### The pressure at which ZrSe2 (CdI2 type) reaches the wanted minimum direct gap

To find the pressure that gives ZrSe2 (CdI2 type) a minimum direct gap of 1.23 eV (within 0.01 eV), I ran VASP 6.6.1 with r2SCAN+rVV10 at several settings. Keep in mind that the settings are limited to 0, 0.5, 1 and 2 GPa.

The first run, at 0 GPa, gave 1.34 eV.

The first run used a setting at one end of the range, and its value was too high. So only settings on one side are left. Next I tried 0.5 GPa. It gives 1.28 eV.

Drawing a straight line through the last two points gives about 0.92 GPa. The closest I could run was 1 GPa, which gave 1.23 eV.

This lies within the tolerance of the target. The search took three runs.